# Finding the thickness of a film with (110) faces that gives In2AsP (I-42d) a set minimum direct gap

At which thickness of a film with (110) faces does the minimum direct gap of In2AsP (I-42d) come to 1.0 eV, within 0.1 eV? We find out with PBE in the unnamed code. Our data set gives results at 4.3, 8.6, 12.9 and 17.2 Å only.

The search starts at 12.9 Å, with a result of 0.7 eV.

We fall short of the target. A second run at 8.6 Å shows the direction. It gives 1.0 eV.

That is close enough to 1.0 eV, and we stop here after two runs.